Which of 9 crystals that contain germanium has a minimum direct gap of 1.41 eV, within 0.10 eV? We calculate the minimum direct gap one candidate at a time with PBE in VASP 6.6.1.

The candidates and their mean nearest-neighbour distances, known from earlier calculations, appear in the table.

```
candidate                   mean nearest-neighbour distance (Å)
GeSnTe2 (Cm)                                              2.934
ZrGeO4 (P4/nbm)                                           1.877
WGeO4 (Pnna)                                              1.879
GeSn3O8 (Cmmm)                                            1.996
ZrSiGe2O6 (P4/mmm)                                        2.011
ZnIn2GeO6 (R-3)                                           1.993
SiGe5 (Imm2)                                              2.447
RbGeBr3 (cubic perovskite)                                3.015
ZrGeO4 (P2_1)                                             1.930
```

Earlier results for crystals that contain germanium show that those with a larger mean nearest-neighbour distance mostly have a smaller minimum direct gap, and this guides the choice. For GeSn3O8, the first candidate, we get 0.58 eV. Too low. We therefore turn to ZrGeO4 (P4/nbm), whose mean nearest-neighbour distance is smaller at 1.877 Å, and obtain 3.53 eV. A linear estimate from the last two results suggests a mean nearest-neighbour distance of roughly 1.963 Å. The closest remaining candidate is ZnIn2GeO6, with 1.993 Å, whose calculation yielded 1.17 eV. The result is too low, so we move to a crystal with a smaller mean nearest-neighbour distance: WGeO4, with 1.879 Å. It gives 1.45 eV. The result identifies this crystal as the one sought, which completes the search.